Here we search 14 crystals that contain germanium for one whose minimum direct gap comes to 2.48 eV within 0.10 eV. Calculations with PBEsol in Quantum ESPRESSO are run for one candidate at a time.

For each candidate, the mean nearest-neighbour distance is known from previous calculations. These values are collected here.

| candidate | structure | mean nearest-neighbour distance (Å) |
|---|---|---|
| CsRb5Au2Ge8 | Pmm2 | 2.89 |
| SiGeS4 | I-4 | 2.15 |
| Ge3SnO8 | Cmmm | 1.91 |
| Si5GeN8 | Pm | 1.74 |
| CsGeI3 | R3m | 3.04 |
| Ge2SiN4 | Cc | 1.78 |
| CaGeN2 | R-3m | 1.88 |
| ZrSiGe2O8 | Cmmm | 1.86 |
| HfSi4GeN8 | I-4 | 1.77 |
| TiSi2GeO8 | Imm2 | 1.79 |
| CsGeBr3 | cubic perovskite | 2.96 |
| Si3GeO8 | Cmmm | 1.78 |
| Ge4SnTe5 | R3m | 2.88 |
| Si7Ge3 | R3m | 2.37 |

Earlier results for crystals that contain germanium show that those with a larger mean nearest-neighbour distance mostly have a smaller minimum direct gap. We used this to guide our choice of candidates.

We start with CsRb5Au2Ge8. Its minimum direct gap is 0.99 eV. That is too low. The next candidate should have a smaller mean nearest-neighbour distance, so we choose SiGeS4, with 2.15 Å, and obtain 2.54 eV. This is the crystal we were looking for, so the search ends here after two runs.